To find the biaxial strain in the (010) plane at which the volume per atom of ZrSnO4 (Cmmm) comes to 12.13 Å³ within 0.03 Å³, we ran PBEsol calculations in VASP. Calculations could be set up at -3, -2, -1 and 0 % and at no other settings.

We started at 0 %, which gave 12.53 Å³. Because stretching a crystal usually gives it more volume and the last result was too high, the next setting followed directly: −2 %. Its run gave 12.11 Å³.

This was within the tolerance, so the search ended after two runs. An interpolation between the runs gave about −1.90 % as the setting for exactly 12.13 Å³.